One of 12 crystals that contain osmium is wanted whose density is 6.588 g/cm³ within 0.400 g/cm³. The density comes from PBEsol runs in VASP, one crystal per run. The mean atomic mass of each candidate, known beforehand, is listed below.

| candidate | structure | mean atomic mass (u) |
|---|---|---|
| Li3PdOs3O8 | R-3m | 55.06 |
| Al2RuOs | P4/mmm | 86.32 |
| Ru3OsSb8 | C2/m | 122.29 |
| Sr2MgOsO6 | Fm-3m | 48.58 |
| Al13Os4 | C2/m | 65.39 |
| Ta4RuOs3 | C2 | 174.44 |
| LuYZnOs | F-43m | 129.87 |
| Ru3OsP8 | C2/m | 61.77 |
| CoNiOsSi6 | P3m1 | 52.93 |
| ScOs2 | P6_3/mmc | 141.81 |
| Lu3ScOs8 | P3m1 | 174.31 |
| OsB2 | P6_3/mmc | 70.62 |

The mean atomic mass serves as a guide here, since earlier results for crystals that contain osmium show that a higher mean atomic mass mostly comes with a higher density.

Starting with Ta4RuOs3, the density comes out at 18.345 g/cm³.

Above the target. Next is Sr2MgOsO6, whose mean atomic mass is lower at 48.58 u, with a result of 6.634 g/cm³.

This crystal matches the target value 6.588 g/cm³, so the search stops after two runs.